The question here is at which biaxial strain in the (11-20) plane the density of Na3Sb (P6_3/mmc) reaches 2.735 g/cm³, within 0.008 g/cm³, and we answer it with SevenNet-l3i5 calculations in SevenNet. Keep in mind, though, that runs are possible at -2.4, -1.2, 0, +1.2 and +2.4 % and nowhere in between.

Beginning at 0 %, the result is 2.647 g/cm³.

The value so far is too low, and since stretching a crystal usually lowers its density, the next setting to try is -2.4 %, which gives 2.735 g/cm³. That result is within the tolerance, and the search ends.